What pressure gives SiO2 (I-42d) a density of 2.476 g/cm³, within 0.030 g/cm³? PBEsol calculations in VASP provide the answer. Calculations are available only at 0, 2, 4 and 8 GPa.

Starting at 0 GPa, the value is 2.169 g/cm³. 4 GPa comes next and gives 2.542 g/cm³. It was chosen because the value so far is too low and pressure raises the density. With the target bracketed by 0 GPa and 4 GPa, the next run, at 2 GPa, gives 2.368 g/cm³. The target of 2.476 g/cm³ falls between the results for the adjacent settings 2 GPa and 4 GPa, and neither is within the tolerance. Interpolation gives about 3.2 GPa. Of the settings available, 4 GPa is closest, with 2.542 g/cm³.